We want to find the strain along [11-20] under uniaxial stress that brings the volume per atom of MgHgS2 (R3m) to 23.21 Å³, with a tolerance of 0.01 Å³, using LDA calculations in Quantum ESPRESSO 7.5. Runs are available only at -2.4, -1.6, -0.8 and 0 %, and no intermediate settings may be used.

Our first run is made at -1.6 %, and it gives 23.11 Å³. So far the value is too low. Since stretching a crystal usually gives it more volume, the next setting should lie on the side that corrects this, and we therefore try -0.8 %, which gives 23.16 Å³. The straight line through the two latest runs meets the target at about 0.00 %. Taking the nearest available setting, 0 %, we find 23.21 Å³. This falls within the tolerance, and with it the search ends after three runs in all.

The runs discussed so far are gathered here, listed in the order in which they were performed.

| strain (%) | volume per atom (Å³) |
|---|---|
| -1.6 | 23.11 |
| -0.8 | 23.16 |
| 0 | 23.21 |